The volume per atom of TiVO3 (R3c) depends on the biaxial strain in the (11-20) plane. Runs with PBE in GPAW are used to find where it comes to 10.23 Å³, within 0.02 Å³. Runs can only be done at -2.4, -1.6, -0.8 and 0 %. Nothing in between is available.

Starting at 0 %, the calculation returns 10.53 Å³. We know that stretching a crystal usually gives it more volume. With the value so far too high, the next setting to try is -0.8 %. It gives 10.46 Å³. Right direction, but too short a step. The run at -2.4 %, further on, yields 10.15 Å³. Between -2.4 % and -0.8 % the value crosses the target, so -1.6 % is tried next, giving 10.24 Å³. That is close enough to the target of 10.23 Å³, so the search stops here after four runs. Interpolation puts the setting for exactly 10.23 Å³ at roughly -1.689 %.

The table lists all runs described above, in the order in which they were made.

| strain (%) | volume per atom (Å³) |
|---|---|
| 0 | 10.53 |
| -0.8 | 10.46 |
| -2.4 | 10.15 |
| -1.6 | 10.24 |